We look for the pressure that brings the change in volume per atom of Ca2ZrSnO6 (Fm-3m) to −9.051 % (tolerance 0.300 %), calculating with rigid-ion Morse in LAMMPS. The calculations can be run at 5, 10, 15 and 20 GPa and at no other settings.

The search begins at 5 GPa, with a result of −2.703 %.

15 GPa is tried next and gives −7.063 %. It was the only direction left, because the first run used an extreme setting and its value was too high.

The last two runs, joined by a straight line, point to about 19.6 GPa. The closest setting we can use is 20 GPa, giving −8.872 %.

This is within the tolerance, so the search ends.